Finding the biaxial strain in the (11-20) plane that gives HgCdSe2 (P3m1) a chosen volume per atom

At which biaxial strain in the (11-20) plane does the volume per atom of HgCdSe2 (P3m1) reach 28.61 Å³? We allow a tolerance of 0.05 Å³ and find the answer with PET-MAD-S 1.6 calculations in UPET. To answer this, we work with a short list of settings: -4.5, -3, -1.5 and 0 %. No other settings can be used for the runs.

We begin at 0 %. This first run gives 29.34 Å³. At this point the result is too high. Here a basic fact helps us: stretching a crystal usually gives it more volume. Following it, we choose −3 % for the next run and obtain 28.62 Å³. Because this is within the tolerance, the search is finished after two runs.